Determination of the biaxial strain in the (001) plane at which KLaSn2O6 (P4/mmm) attains a specified minimum direct gap

Calculations with PW91 in PySCF 2.15.1 are used to establish the biaxial strain in the (001) plane that gives KLaSn2O6 (P4/mmm) a minimum direct gap of 1.718 eV, to within 0.020 eV. The geometries used here had been relaxed with r2SCAN. Runs are limited to the following settings: 0, +0.8, +1.6 and +2.4 %.

The first run, at 0 %, gives 1.839 eV.

The first run was made at an extreme of the available settings, and the value obtained was too high. Only the settings on one side therefore remain, and +0.8 % is taken next. It gives 1.724 eV.

The tolerance is met, and no further runs are needed. In all, two runs were made.